At which pressure does the density of HgO (rock salt) come to 13.11 g/cm³, within 0.06 g/cm³? The search answers this with r2SCAN calculations in GPAW 26.7.0. Calculations are available only at 0, 4, 8, 12 and 16 GPa.

The starting point is 0 GPa. There the value is 12.43 g/cm³. A result that is too low calls for a change of setting. The change is chosen because pressure raises the density. 4 GPa is taken next. It yields 12.78 g/cm³. A linear estimate gives about 7.8 GPa. The run is made at 8 GPa, as close as the settings allow. The result is 13.09 g/cm³. This value is close enough to the target. The search is complete.

The following table repeats the runs from the text. Their order matches the order in which they were made.

| pressure (GPa) | density (g/cm³) |
|---|---|
| 0 | 12.43 |
| 4 | 12.78 |
| 8 | 13.09 |